## Reaching a chosen volume per atom in WMoSe4 (P-6m2) by adjusting the biaxial strain in the (0001) plane

Using VASP at the PBE+D3(BJ) level, we search for the biaxial strain in the (0001) plane that brings the volume per atom of WMoSe4 (P-6m2) to 20.316 Å³ within 0.050 Å³. The accessible settings are limited to -1.6, -0.8, 0, +0.8 and +1.6 %.

Starting from 0 %, the result is 19.803 Å³. At this stage the result is too low. It is known that stretching a crystal usually gives it more volume. The search therefore moves to +0.8 %, which yields 20.059 Å³.

The linear estimate from the last two runs is about +1.60 %. At +1.6 %, nearest to it, the result is 20.316 Å³. The result agrees with the target of 20.316 Å³ within the tolerance, and the search is complete.